## Screening crystals of three elements by effective hole mass

There are 12 candidates, all crystals of three elements. The goal is an effective hole mass of 0.468 mₑ, with a tolerance of 0.070 mₑ. Calculations use PBEsol in the unnamed plane-wave code, one crystal at a time. The table lists the band gap for each candidate. The values come from earlier calculations.

<table>
<tr><th>candidate</th><th>band gap (eV)</th></tr>
<tr><td>HfTi3O8 (Amm2)</td><td>2.92</td></tr>
<tr><td>B6SbP5 (P31m)</td><td>0.90</td></tr>
<tr><td>Ag5BrCl4 (I4/mmm)</td><td>0.42</td></tr>
<tr><td>Cd6SeS5 (Cm)</td><td>0.90</td></tr>
<tr><td>Ca3SiSe (Imma)</td><td>0.42</td></tr>
<tr><td>LiAgCl2 (Pmmn)</td><td>2.04</td></tr>
<tr><td>Na2WO4 (spinel)</td><td>4.98</td></tr>
<tr><td>Y2Mn2O7 (Fd-3m)</td><td>1.17</td></tr>
<tr><td>Ga5BP6 (Cm)</td><td>1.06</td></tr>
<tr><td>Zr4TiO10 (R-3m)</td><td>2.08</td></tr>
<tr><td>B3As2N (Cmc2_1)</td><td>1.63</td></tr>
<tr><td>CaZn5O6 (P3m1)</td><td>0.83</td></tr>
</table>

For crystals of three elements, band gap and effective hole mass tend to rise together. Earlier results show a larger band gap mostly paired with a larger effective hole mass. This steers the choice.

First up: LiAgCl2, with a calculated effective hole mass of 0.962 mₑ. The value lies above the target. A candidate with a smaller band gap is needed. Y2Mn2O7, at 1.17 eV, gives 1.991 mₑ. Y2Mn2O7 breaks the rule of thumb. Its result lies further from the target. So the band gap is not all that counts. We are above the target, so the next crystal should have a smaller band gap. Ag5BrCl4 fits, with 0.42 eV, and gives 0.490 mₑ. This is the crystal sought. The search ends.